The question was which of 14 crystals that contain rubidium had a maximum zone-centre phonon frequency without LO shift of 525.7 cm⁻¹, within 30.0 cm⁻¹. We calculated the maximum zone-centre phonon frequency without LO shift one candidate at a time, with PBE in VASP 6.6.1.

From earlier calculations we already had the volume per atom of each candidate, listed below.

| candidate | structure | volume per atom (Å³) |
|---|---|---|
| Rb2SiF6 | Fm-3m | 17.73 |
| Rb2GeF6 | P-3m1 | 16.95 |
| Cs2RbYCl6 | Fm-3m | 38.61 |
| RbBF4 | P4/mbm | 12.80 |
| Rb3PtO2 | P4_2/mnm | 26.47 |
| RbTaO3 | Amm2 | 13.72 |
| Rb2TeI6 | Fm-3m | 47.07 |
| RbClO4 | F-43m | 19.80 |
| CsRbHfCl6 | F-43m | 32.88 |
| Rb2TaNbO6 | P4/mmm | 13.48 |
| Rb2TiCl6 | Fm-3m | 29.74 |
| CsRbZrCl6 | F-43m | 33.11 |
| Rb2AgBiCl6 | P4/mmm | 33.68 |
| CsRbAu2 | P4/mmm | 39.33 |

Earlier results for crystals that contain rubidium showed that those with a larger volume per atom mostly had a lower maximum zone-centre phonon frequency without LO shift. We used that to guide the choice.

The search began with Rb2TeI6, at 154.7 cm⁻¹.

With the result below the target, we chose CsRbZrCl6, which had a smaller volume per atom at 33.11 Å³, and got 309.9 cm⁻¹.

From the last two results, a straight line gave about 13.70 Å³ as the volume per atom to aim for. Among the remaining crystals RbTaO3 was closest, at 13.72 Å³, and it gave 538.3 cm⁻¹.

So this crystal was the one, and the search ended.